Finding a wanted effective hole mass among crystals that contain tellurium

Among 8 crystals that contain tellurium, I wanted to find one with an effective hole mass of 0.290 mₑ, allowing 0.030 mₑ. Rather than calculating all of them, I computed the effective hole mass with PBEsol in VASP for one candidate after another.

The following table summarises the band gap of each candidate, taken from calculations carried out earlier.

| candidate | structure | band gap (eV) |
|---|---|---|
| Mg5TeSe4 | I-4m2 | 1.81 |
| Li2Sc2TeSe3 | R3m | 0.67 |
| ZnIn2Te2Se2 | C2 | 0.59 |
| KLiHgTe2 | I-4m2 | 0.52 |
| Zn6Te2Se3S | C2 | 1.11 |
| Tl2TeO3 | C2/m | 2.15 |
| MnZn3Te3Se | Amm2 | 0.49 |
| MgZnCd4Te6 | Cm | 0.94 |

For crystals that contain tellurium, previous results indicate that the effective hole mass is mostly larger when the band gap is larger. This tells me which candidate to take next. The search starts with Tl2TeO3. Its effective hole mass is 0.993 mₑ. The result is above the target. Moving to a smaller band gap, I took Li2Sc2TeSe3, at 0.67 eV, which gives 0.808 mₑ. As the value is too high, I went on to KLiHgTe2, whose band gap of 0.52 eV is smaller. The calculation gives 0.148 mₑ. A straight line through the last two results puts the target at a band gap of about 0.55 eV. Of the remaining candidates, ZnIn2Te2Se2 comes nearest, at 0.59 eV, and it gives 0.151 mₑ. The search therefore ends without a match. Taken together with the rule I followed in choosing candidates, the results so far place the wanted crystal at a band gap between 0.59 eV and 0.67 eV, yet none of the candidates I have not tried falls in that interval. The nearest result came from ZnIn2Te2Se2, at 0.151 mₑ.